Calculations with r2SCAN in VASP were used to determine the share of Pd replaced by Cd for which MgPd3 (I4/mmm) reaches a lattice parameter a of 4.06 Å, within 0.02 Å. Calculations are available only at 0, 4.17, 8.33 and 16.67 %, so the answer is limited to these settings.

We started at 4.17 %, which gives 3.97 Å. Since the value is too low and one run cannot tell which way to go, we checked 16.67 % as well and found 4.23 Å. The last two runs, joined by a straight line, suggest roughly 8.5 %, and the nearest setting we could use, 8.33 %, yields 4.06 Å. The result falls within the tolerance, so no further runs are needed. In total the search took three runs.